Aim: find which of 10 crystals of three elements has a Young's modulus of 407.63 GPa, within 5.00 GPa. The Young's modulus is calculated with PET-MAD-S 1.6 in UPET 0.3.1, one candidate at a time.

Earlier calculations give the volume per atom of each candidate. The table lists them.

<table>
<tr><th>candidate</th><th>volume per atom (Å³)</th></tr>
<tr><td>GaIn6P7 (R3m)</td><td>24.94</td></tr>
<tr><td>YAlIn2 (P4/mmm)</td><td>22.63</td></tr>
<tr><td>Cs3RbBr4 (Im-3m)</td><td>39.39</td></tr>
<tr><td>InCuTe2 (R-3m)</td><td>24.78</td></tr>
<tr><td>CaZn3Cu2 (P6/mmm)</td><td>16.00</td></tr>
<tr><td>TiTaSi2 (Pmmm)</td><td>15.03</td></tr>
<tr><td>HfV4C3 (P6_3/mmc)</td><td>11.22</td></tr>
<tr><td>Ti4CN3 (C2/m)</td><td>9.73</td></tr>
<tr><td>GaPd3Pb2 (R-3m)</td><td>18.94</td></tr>
<tr><td>AlGa2Sb3 (P3m1)</td><td>29.12</td></tr>
</table>

For crystals of three elements, earlier results link volume per atom and Young's modulus. A larger volume per atom mostly comes with a lower Young's modulus. The choice below follows this.

Cs3RbBr4 is calculated first. The Young's modulus is 23.60 GPa.

The result is too low. Next is a crystal with a smaller volume per atom: Ti4CN3, with 9.73 Å³. It gives 405.28 GPa.

It meets the target of 407.63 GPa within the tolerance. The search stops after two runs.